**Adjustment of strain along [11-20] under uniaxial stress to reach a set volume per atom for Ta3Nb3V2N8 (P3m1)**

The aim was to find the strain along [11-20] under uniaxial stress at which the volume per atom of Ta3Nb3V2N8 (P3m1) reached 10.350 Å³, within 0.008 Å³. This was determined by calculations with MACE-MPA-0 in MACE. Calculations could be carried out only at -3, -2, -1 and 0 %.

At 0 %, the starting point, the result was 10.452 Å³. It was known that stretching a crystal usually gives it more volume. As the value was too high, -2 % was chosen next, and it gave 10.351 Å³. This met the tolerance, and the search stopped after two runs.